## Control of the Fermi velocity of Cr (bcc) through the pressure

We sought the pressure at which the Fermi velocity of Cr (bcc) reaches 5.541 ×10⁵ m/s, within 0.008 ×10⁵ m/s. The Fermi velocity was calculated with PBEsol in Quantum ESPRESSO 7.5. Only 0, 2, 4, 6 and 8 GPa are available as settings for the runs.

At 0 GPa, the result is 5.373 ×10⁵ m/s.

An extreme setting was tried first. It gave a value that was too low, which left settings on one side only. The second run, with 2 GPa, gave 5.414 ×10⁵ m/s.

The linear estimate is 8.2 GPa. The nearest setting we can use is 8 GPa. It gives 5.539 ×10⁵ m/s.

The target was 5.541 ×10⁵ m/s, and this result is within the tolerance. The search ended after three runs.